Using GPAW with PBEsol, candidates from 11 films that contain carbon are calculated one by one until the work function matches 4.8 eV within 0.1 eV. For each candidate, the mean nearest-neighbour distance was obtained in earlier calculations. The values are collected here.

| candidate | crystal structure | film | mean nearest-neighbour distance (Å) |
|---|---|---|---|
| Ba2Ag2CS(11-20) | P-6m2 | 4.3 Å | 2.3435 |
| Si5C3(010) | Cm | 4.8 Å | 1.8018 |
| ZrNbC2(10-10) | R-3m | 4.6 Å | 2.0830 |
| Si2GeSnC2(100) | Imm2 | 9.3 Å | 2.0119 |
| Ca2Y2As2C(11-20) | P-6m2 | 10.4 Å | 2.5882 |
| Ta2Nb4C3(10-10) | – | 8 Å, Ta at the surface | 2.1347 |
| ZrHfC2(001) | – | 9 Å, Hf at the surface | 2.2731 |
| SiC2(11-20) | P-3m1 | 7.3 Å | 1.5960 |
| TiTaNbC3(010) | Imm2 | 6.6 Å | 2.1313 |
| WMoC(001) | P2_1/c | 6.0 Å | 2.0649 |
| Ta2VC3(001) | Immm | 9.2 Å | 2.1148 |

For films that contain carbon, the mean nearest-neighbour distance and the work function mostly move in opposite directions in earlier results, with a larger mean nearest-neighbour distance going with a smaller work function. The choice below follows this. As a first candidate, Ta2Nb4C3(10-10) gives 3.7 eV. The result is too low, so the search moves to a smaller mean nearest-neighbour distance. For Si5C3(010), with 1.8018 Å, the value is 4.7 eV. Since the result lies within the tolerance, the search is over and this crystal is the one sought.